Finding which of the films that contain phosphorus reach a wanted ionisation energy

This section asks which of 12 films that contain phosphorus reaches an ionisation energy of 5.148 eV, to within 0.040 eV. Candidates are calculated one by one with PBEsol in the unnamed plane-wave code. For each candidate, the mean nearest-neighbour distance is available from earlier calculations. The table that follows gives these values.

| candidate | crystal structure | film | mean nearest-neighbour distance (Å) |
|---|---|---|---|
| Al5As2P3(100) | Imm2 | 3.9 Å | 2.3199 |
| In2TlP3(11-20) | P3m1 | 4.2 Å | 2.4994 |
| GaIn2P3(11-20) | P3m1 | 6.1 Å | 2.4317 |
| Ga4SbAsP2(11-20) | R3m | 6.0 Å | 2.4053 |
| In2AsP(11-20) | R3m | 4.2 Å | 2.5259 |
| K4ZnP2(11-20) | R-3m | 11.2 Å | 2.7468 |
| Ga2In2BiP3(010) | Cm | 6.1 Å | 2.4519 |
| In5Sb2P3(11-20) | R3m | 4.3 Å | 2.5763 |
| In4As2PN(11-20) | R3m | 4.1 Å | 2.3708 |
| AlP(110) | zinc blende | 15.5 Å | 2.3493 |
| GaP(110) | zinc blende | 13.5 Å | 2.3386 |
| Al2In3As2P3(11-20) | R3m | 6.1 Å | 2.4450 |

Within films that contain phosphorus, earlier results show a trend. Those whose mean nearest-neighbour distance is larger mostly have an ionisation energy that is lower. This trend guides which candidate is taken next.

The search starts with Al2In3As2P3(11-20), which gives 5.340 eV.

Since the result lies above the target, a crystal with a larger mean nearest-neighbour distance is taken next: In2TlP3(11-20), at 2.4994 Å, which gives 5.294 eV.

The result is above the target. The next candidate, In2AsP(11-20), has a larger mean nearest-neighbour distance of 2.5259 Å and gives 5.250 eV.

A straight line through the last two results puts the target at a mean nearest-neighbour distance of about 2.5873 Å. Of the crystals left, In5Sb2P3(11-20) comes nearest (2.5763 Å) and gives 5.135 eV.

The target was 5.148 eV, and this result lies within the tolerance. This crystal is therefore the one that was sought.